You want to know what strain along [001] under uniaxial stress brings the volume per atom of TiWO4 (Cmmm) to 10.527 Å³, give or take 0.004 Å³. I find out with LDA in the unnamed code. Keep in mind that the setup allows 0, +0.75, +1.5 and +2.25 % and nothing else.

Starting at 0 %, I get a value of 10.470 Å³.

So far the value comes out too low. I choose +1.5 % next because stretching a crystal usually gives it more volume, and it gives 10.527 Å³.

This meets the target 10.527 Å³ within the tolerance, so no further runs are needed.